We look for a crystal with a minimum direct gap of 3.994 eV within 0.100 eV among 13 crystals that contain chlorine. Each candidate gets its own HSE06@PBE calculation in GPAW. The structures come from a prior relaxation with PBE+D3(BJ). The mean atomic mass is known beforehand for every candidate, as the table shows.

```
candidate	structure	mean atomic mass (u)
Re3Se4Cl	P-1	113.75
BiCl3	P-3	78.83
Na2CaH2Cl2	P4/mmm	22.71
BeCl2	fluorite	26.64
CdHgCl4	C2/m	75.80
CdBiClO2	P2_1/m	77.77
SbCl3	R-3	57.03
Au2BrCl	I4_1md	127.32
SrHCl	P4/nmm	41.36
TaInCl8	P2	57.94
ZrHfCl8	P2	55.33
ZnCd2Cl6	P-3m1	55.88
NaAuICl	Pmm2	95.58
```

To choose candidates, we use a trend from earlier results: among crystals that contain chlorine, a higher mean atomic mass mostly comes with a smaller minimum direct gap. The search begins with Re3Se4Cl and obtains 1.885 eV. The result falls short of the target. Next comes ZrHfCl8, whose mean atomic mass is lower at 55.33 u, and it yields 5.233 eV. Fitting a straight line to the last two results places the target at a mean atomic mass of about 76.95 u. CdBiClO2, at 77.77 u, is the closest of those left, and its result is 4.174 eV. A linear estimate from the last two results suggests a mean atomic mass of roughly 81.58 u. The closest remaining candidate is BiCl3 (78.83 u), which yields 4.142 eV. That is too high, so we take a crystal with a higher mean atomic mass: NaAuICl, with 95.58 u. It gives 2.231 eV. To meet the target of 3.994 eV, the wanted crystal should have a mean atomic mass between 78.83 u and 95.58 u, as the rule and the results so far indicate. No candidate that remains untried lies there. The search ends with BiCl3 nearest, at 4.142 eV.